The thickness of a film with (110) faces at which GaSb (zinc blende) reaches a target ionisation energy

For GaSb (zinc blende), we search for the thickness of a film with (110) faces that gives an ionisation energy of 4.596 eV within 0.020 eV. The calculations use PBE in VASP. Only the settings 4.4, 6.6, 8.8 and 11 Å are open to calculation.

At 8.8 Å, the first run yields 4.532 eV. Since the result is too low and one run does not fix the direction, a second run follows at 6.6 Å. It gives 4.588 eV. This lies within the tolerance of the target, so the search ends.